### Finding the biaxial strain in the (001) plane that gives MgSiN2 (I-42d) a chosen volume per atom

The goal is to find the biaxial strain in the (001) plane that gives MgSiN2 (I-42d) a volume per atom of 10.477 Å³, within 0.010 Å³. Calculations with PBEsol in VASP 6.6.1 are used for this. Results can be computed for -3.6, -2.4, -1.2 and 0 %, but not for any other setting.

At 0 %, the first run gives 10.611 Å³.

So far the result is too high. Since stretching a crystal usually gives it more volume, the next setting should be −2.4 %. The run with −2.4 % gives 10.481 Å³.

This is within the tolerance. The search is complete.